Finding a crystal with a set minimum direct gap among crystals that contain selenium

The question in this part is which of 11 crystals that contain selenium has a minimum direct gap of 0.5 eV, within 0.1 eV, where the minimum direct gap is calculated for one candidate at a time with HSE06+D3 in VASP.

Earlier calculations provide the volume per atom of all the candidates, and these values are collected in the following table.

<table>
<tr><th>candidate</th><th>structure</th><th>volume per atom (Å³)</th></tr>
<tr><td>ZrSe2</td><td>R-3m</td><td>26.71</td></tr>
<tr><td>H5SeC9ClO</td><td>P-1</td><td>11.81</td></tr>
<tr><td>Bi4As2Se3</td><td>P-3m1</td><td>27.84</td></tr>
<tr><td>Ga8Se5S3</td><td>P3m1</td><td>23.97</td></tr>
<tr><td>Bi4P2Se3</td><td>P-3m1</td><td>26.86</td></tr>
<tr><td>Sb2Te2Se</td><td>P-1</td><td>30.53</td></tr>
<tr><td>W2TeSe2S</td><td>P3m1</td><td>20.67</td></tr>
<tr><td>Mg2Al2Se5</td><td>P-3m1</td><td>23.15</td></tr>
<tr><td>Bi4Sb2Se3</td><td>P-3m1</td><td>29.99</td></tr>
<tr><td>Bi3SbTe4Se2</td><td>Pm</td><td>32.09</td></tr>
<tr><td>Mo2SeS3</td><td>Pm</td><td>18.28</td></tr>
</table>

For crystals that contain selenium, earlier results indicate that a larger volume per atom usually goes together with a smaller minimum direct gap. This helped in deciding which candidate to try.

The first candidate is Ga8Se5S3, whose minimum direct gap comes out as 2.1 eV.

This is too high, so the next candidate should have a larger volume per atom: Bi3SbTe4Se2, with a volume per atom of 32.09 Å³, which gives 0.6 eV.

That is within the tolerance, which identifies this crystal as the one being searched for.